Finding the biaxial strain in the (0001) plane at which GdZnTl (P6_3/mmc) reaches the wanted mean nearest-neighbour distance

I search for the biaxial strain in the (0001) plane that gives GdZnTl (P6_3/mmc) a mean nearest-neighbour distance of 2.8635 Å, within 0.0030 Å. The runs use PBEsol in the unnamed plane-wave code. The available runs cover -0.8, 0, +0.8 and +1.6 %, with nothing in between.

My first run is at 0 %. It gives 2.8791 Å. The value so far is too high. Since stretching a crystal usually moves its atoms apart, I move to −0.8 %, which gives 2.8618 Å. This meets the target 2.8635 Å within the tolerance, so no further runs are needed.